Target: a band gap of 3.866 eV within 0.200 eV, among 14 crystals that contain sodium. Each candidate was calculated individually with r2SCAN+D3(BJ) using VASP.

The table below lists the formation energy of each candidate as known from earlier calculations.

\begin{tabular}{lrr}
\hline
candidate & structure & formation energy (eV/atom) \\
\hline
Na2La2BiCl5 & I4/mmm & -1.966 \\
NaGe2 & CdI2 type & -0.070 \\
Na2La2SbCl5 & I4/mmm & -2.018 \\
K3NaTe2O6 & P-3 & -1.702 \\
Na2Bi2SO3 & Imm2 & -1.262 \\
Na2CdCl2F2 & P4/mmm & -2.131 \\
NaGaSeS & R3m & -0.966 \\
NaGaTeSe & P6\_3mc & -0.214 \\
NaGaTeSe & P-6m2 & -0.248 \\
Na4SrTe2F2 & P4/mmm & -1.824 \\
Na2Ga2TeSe3 & P3m1 & -0.248 \\
NaBiS2 & P4/mmm & -0.878 \\
Na4Ga4Se7S & P3m1 & -0.193 \\
K3NaTeSeO6 & P3 & -1.680 \\
\hline
\end{tabular}

Within crystals that contain sodium, earlier results link a higher formation energy to a smaller band gap in most cases. The candidates were chosen on this basis.

The search starts with Na2La2SbCl5, which gives 0.284 eV. The value lies below the target. Na2CdCl2F2, whose formation energy is lower at -2.131 eV/atom, was calculated next and gives 3.789 eV. This crystal meets the criterion, and the search stops here.